At which strain along [001] under uniaxial stress does the minimum direct gap of PdPtSe4O10 (P-1) come to 0.74 eV, within 0.01 eV? Calculations with rVV10, run in the unnamed code, are used to find out. Results can only be obtained for 0, +0.8, +1.6 and +2.4 %.

A first run at 0 % yields 0.67 eV. A value below the target from the first run, taken at an end of the range, leaves only one direction open. Next in that direction is +0.8 %, with a result of 0.71 eV. On a linear estimate from the two latest runs, the target lies near +1.40 %. The nearest setting is +1.6 %, giving 0.74 eV. As this is within the tolerance around the target, the search ends.